**Selecting from crystals of space group Pmm2 by their maximum zone-centre phonon frequency without LO shift**

The aim is to find, among 15 crystals of space group Pmm2, a crystal whose maximum zone-centre phonon frequency without LO shift is 658 cm⁻¹ within 20 cm⁻¹. We calculate one candidate after another, using MACE-MPA-0+D3(BJ) in MACE. The table below gives the bulk modulus for each candidate, as obtained in earlier calculations.

| candidate | bulk modulus (GPa) |
|---|---|
| KLaHf2O6 | 154 |
| WMo3S8 | 74 |
| BeCd2HgS4 | 61 |
| BaZr2PbO6 | 146 |
| BaSn2PbO6 | 128 |
| MgZnI2Br2 | 15 |
| BeCd2HgTe4 | 46 |
| Al2In2Sb3P | 57 |
| SrZr2PbO6 | 138 |
| Al4As3P | 92 |
| SrHgPBr | 31 |
| SrSn2PbO6 | 128 |
| Al2GaInSb4 | 54 |
| BaHf2PbO6 | 161 |
| LiInSn2O6 | 94 |

To choose the next candidate, we rely on a trend seen in earlier results for crystals of space group Pmm2: a higher bulk modulus mostly comes with a higher maximum zone-centre phonon frequency without LO shift.

WMo3S8 goes first, with a maximum zone-centre phonon frequency without LO shift of 484 cm⁻¹.

That is too low, so next comes a crystal with a higher bulk modulus: BaSn2PbO6, whose bulk modulus is 128 GPa. It gives 655 cm⁻¹.

Its value matches the target of 658 cm⁻¹ within the tolerance, so this is the crystal the search was meant to find.